## Selecting from crystals of space group P4/mmm that contain fluorine by density

Target density 8.1 g/cm³, tolerance 0.1 g/cm³, among 11 crystals of space group P4/mmm that contain fluorine. Calculations one candidate at a time, SevenNet-0 in SevenNet 0.13.0.

The mean atomic mass is already known for each candidate:

| candidate | mean atomic mass (u) |
|---|---|
| Pb2SbF | 138.8 |
| Rb2SnPbF6 | 61.1 |
| Cs2SnPbF6 | 70.6 |
| Rb2ClF | 56.3 |
| Tl2BrF | 126.9 |
| TlH2F | 56.3 |
| SrCaF4 | 33.9 |
| RbMgCuF4 | 35.6 |
| LiAgF2 | 38.2 |
| Li2ClF | 17.1 |
| K2SnPbF6 | 51.8 |

Among crystals of space group P4/mmm that contain fluorine, those with a higher mean atomic mass have mostly had a higher density in earlier results. The choice follows this trend.

First run on LiAgF2: 4.6 g/cm³. Being below the target, this result points to a crystal with a higher mean atomic mass. Tl2BrF, whose mean atomic mass is 126.9 u, gives 6.7 g/cm³. A higher mean atomic mass should raise the result. Candidate Pb2SbF (138.8 u) gives 8.1 g/cm³. The target was 8.1 g/cm³, and this crystal meets it. Search stopped after three runs.